# Finding a target work function among films that contain indium

Which of 15 films that contain indium has a work function of 4.557 eV, within 0.050 eV? We calculate the work function for one candidate at a time with PBE in GPAW.

Earlier calculations provide the following values of the mean nearest-neighbour distance for the candidates.

| candidate | crystal structure | film | mean nearest-neighbour distance (Å) |
|---|---|---|---|
| Ta6Ga7In2(100) | – | 10 Å, In at the surface | 2.7556 |
| YInAg(110) | I4mm | 7.4 Å | 3.0029 |
| InAs(001) | rock salt | 14.4 Å | 2.8293 |
| Ta2Al3In3(100) | – | 8 Å, In at the surface | 2.7689 |
| Li3In(100) | I4/mmm | 6.3 Å | 2.8660 |
| AlIn(101) | P4/mmm | 12.9 Å | 2.9710 |
| Li3GaIn(11-20) | – | 9 Å, In at the surface | 2.7332 |
| GaIn2Sb2As(010) | Imm2 | 13.5 Å | 2.6644 |
| NaYInAg(110) | P4mm | 7.7 Å | 3.1108 |
| InSe(110) | rock salt | 8.4 Å | 2.8348 |
| InTe(10-10) | NiAs type | 3.7 Å | 2.9983 |
| Hf4InAg(100) | C2/m | 17.5 Å | 3.0044 |
| InSb2P3(11-20) | P-6m2 | 9.3 Å | 2.5049 |
| InMo6(111) | – | 13 Å, In at the surface | 2.6691 |
| InCu3O2(100) | P2 | 9.1 Å | 1.9382 |

The search draws on earlier results for films that contain indium, which show that a larger mean nearest-neighbour distance mostly comes with a smaller work function.

We start with Ta2Al3In3(100), which gives 4.233 eV. This is too low, so the next candidate has a smaller mean nearest-neighbour distance: InSb2P3(11-20), at 2.5049 Å. It gives 4.553 eV. The search therefore ends with this crystal as the one sought.